## Finding a crystal with a wanted band gap among crystals that contain tin

Which of 9 crystals that contain tin has a band gap of 1.8 eV, within 0.1 eV? The band gap is calculated with HSE06@PBE in GPAW, one candidate at a time. Before these calculations, all structures had been relaxed with PBE.

The known mean atomic masses of the candidates are listed below.

| candidate | mean atomic mass (u) |
|---|---|
| Zr2SnPbO6 (Pmm2) | 60 |
| Ge5SnN8 (F-43m) | 42 |
| ZnSn5Se6 (R3) | 94 |
| SrCa3Hg2Sn2 (P-4m2) | 106 |
| SnSiO4 (I4_1/amd) | 35 |
| HfSiGeSnO8 (P2) | 44 |
| SiSnSe4 (Fmm2) | 77 |
| ZnSnO2 (Pm) | 54 |
| Rb2SnPbI6 (P4/mmm) | 126 |

For crystals that contain tin, earlier results show that the band gap is mostly smaller when the mean atomic mass is higher, so the next candidate is chosen with that in mind.

SnSiO4 comes first. Its band gap is 3.7 eV. The result is too high. Next is SiSnSe4, whose mean atomic mass is higher at 77 u, and it gives 1.8 eV. It is therefore the crystal that was sought, and no further candidates need checking.